The aim was to find the pressure for which GaBN2 (R3m) has a density of 5.429 g/cm³, to a tolerance of 0.020 g/cm³. Calculations were carried out with LDA in CP2K. Runs are available at 0, 5, 10 and 20 GPa and at no other settings.

The first calculation, at 0 GPa, gave 5.339 g/cm³.
It is known that pressure raises the density. With the current value too low, the search moved to 10 GPa, where the result was 5.540 g/cm³.
From a linear estimate through the last two runs, the target should be reached at roughly 4.5 GPa. At 5 GPa, the closest accessible setting, the value was 5.442 g/cm³.
The result is within the tolerance, and no further runs were needed. In total the search took three runs.